I looked for the thickness of a film with (010) faces at which the mean nearest-neighbour distance of MgZnCdO3 (Cm) reaches 1.9404 Å, within 0.0020 Å, by calculating it with PBEsol in the unnamed plane-wave code. Only 5, 6.6, 8.3 and 10 Å can be used as settings.

At 5 Å, the first calculation yields 1.9256 Å. The value from the first run, taken at an end of the range, was too low. The settings left to try all lie on the same side of it. Of these, 8.3 Å is next, with a result of 1.9546 Å. Since the results at 5 Å and 8.3 Å bracket the target, the next run was at 6.6 Å, between the two. It yields 1.9399 Å. This is within the tolerance of the target, so I stopped the search here.